Using GPAW with HSE06@PBE, we search for the biaxial strain in the (001) plane at which the band gap of Lu2NbAlO7 (Cm) comes to 6.125 eV within 0.010 eV. All calculations start from structures that had already been relaxed with r2SCAN. The choice is restricted to the settings -0.8, 0, +0.8 and +1.6 %, since runs are possible at these values only.

At +1.6 %, the starting point, the result is 6.026 eV. With the first run already at an end of the range and its value too low, there was just one direction left to go. Moving that way to 0 % gave 6.229 eV. A linear estimate from the last two results puts the target near +0.82 %. We therefore run at +0.8 %, the closest available setting, and obtain 6.131 eV. This meets the tolerance, and the search ends here, having taken three runs in total.